## Finding a target surface energy among films with (111) faces

Among 10 films with (111) faces, I looked for one with a surface energy of 1.63 J/m² to within 0.06 J/m², running EAM in LAMMPS on one candidate after the other.

Earlier calculations already provide the mean nearest-neighbour distance of all candidates:

| candidate | crystal structure | film | mean nearest-neighbour distance (Å) |
|---|---|---|---|
| Fe(111) | bcc | 4.9 Å | 2.44 |
| Ti3Ag(111) | Cu3Au type | 4.7 Å | 2.84 |
| Co(111) | fcc | 16.2 Å | 2.49 |
| Al2Pd(111) | antifluorite | 17.2 Å | 2.58 |
| Fe3Ni(111) | Cu3Au type | 10.0 Å | 2.45 |
| Fe3Pt(111) | Cu3Au type | 8.5 Å | 2.49 |
| Nb(111) | bcc | 5.7 Å | 2.54 |
| CoPd3(111) | Cu3Au type | 6.7 Å | 2.65 |
| Al(111) | fcc | 6.9 Å | 2.86 |
| TaCo3(111) | Cu3Au type | 4.2 Å | 2.51 |

In earlier results for films with (111) faces, the mean nearest-neighbour distance and the surface energy mostly move in opposite directions. A larger mean nearest-neighbour distance therefore points to a lower surface energy, and that guides the choice. I started with Fe3Pt(111) and got a surface energy of 2.09 J/m². Too high. The next candidate is CoPd3(111), whose mean nearest-neighbour distance is larger at 2.65 Å, and it gives 1.59 J/m². With this result inside the tolerance, the search is complete after two runs.